TaNbV3Mn (R3m): finding the biaxial strain in the (0001) plane that gives the wanted in-plane stress

Using PBE in GPAW, I searched for the biaxial strain in the (0001) plane at which TaNbV3Mn (R3m) has an in-plane stress of -4.4 GPa, to within 0.7 GPa. The available runs cover -2, -1, +1 and +2 % and nothing in between.

The first run, at -1 %, gives -3.1 GPa. At this point the value was too high, and it is known that more stretching needs more tensile stress. Following that, I tried -2 %, which gave -6.4 GPa. Neither -2 % nor -1 % gives a result within the tolerance, although these neighbouring settings bracket the target of -4.4 GPa. -1 % is the closer of the two, with -3.1 GPa. If the value changes linearly between them, the target lies at about -1.4 %.